## Finding the biaxial strain in the (110) plane at which TaNbC2 (P4/mmm) reaches a target density

At which biaxial strain in the (110) plane does the density of TaNbC2 (P4/mmm) come to 11.26 g/cm³, within 0.03 g/cm³? Calculations with PBEsol, run in GPAW 26.7.0, are used to settle this. No runs can be made between the listed settings, which are -1.5, -0.75, 0, +0.75 and +1.5 %.

At +0.75 %, the starting point, the result is 11.14 g/cm³.

It is known that stretching a crystal usually lowers its density. With the value so far too low, the workflow continues on the side this indicates and calculates 0 %, which yields 11.28 g/cm³.

This meets the target within the allowed tolerance, and the search ends with two runs in total.

An interpolation between the calculated points places the exact value of 11.26 g/cm³ at about +0.107 %.